Among 11 crystals of space group P6_3/mmc, which has a minimum optical phonon frequency of 15.8 cm⁻¹, within 3.0 cm⁻¹? To find out, we calculated the minimum optical phonon frequency of one candidate at a time with r2SCAN+rVV10 in the unnamed code. The following table lists the bulk modulus of each candidate, taken from earlier calculations.

| candidate | bulk modulus (GPa) |
|---|---|
| MoSe2 | 49.9 |
| VTe2 | 33.3 |
| TaSe2 | 47.8 |
| WS2 | 60.4 |
| MoB2 | 315.5 |
| Pb3BPO3 | 57.1 |
| TaB2 | 298.2 |
| InTe | 22.7 |
| WSe2 | 51.6 |
| WTe2 | 40.4 |
| MoTe2 | 39.5 |

Earlier results for crystals of space group P6_3/mmc show that those with a higher bulk modulus mostly have a higher minimum optical phonon frequency. We use this to guide the choice of candidates.

We started with Pb3BPO3, which gives 22.2 cm⁻¹. The value lies above the target. A crystal with a lower bulk modulus is therefore next: MoTe2, whose bulk modulus is 39.5 GPa. It gives 23.7 cm⁻¹. The rule of thumb fails for MoTe2, whose result lies further from the target. The bulk modulus alone does not determine the outcome, so we proceed with further candidates. Since the result is too high, we moved to a lower bulk modulus and calculated InTe (22.7 GPa), obtaining 15.9 cm⁻¹. The value for InTe, 15.9 cm⁻¹, lies within the tolerance of the target, so the search stops here after three runs.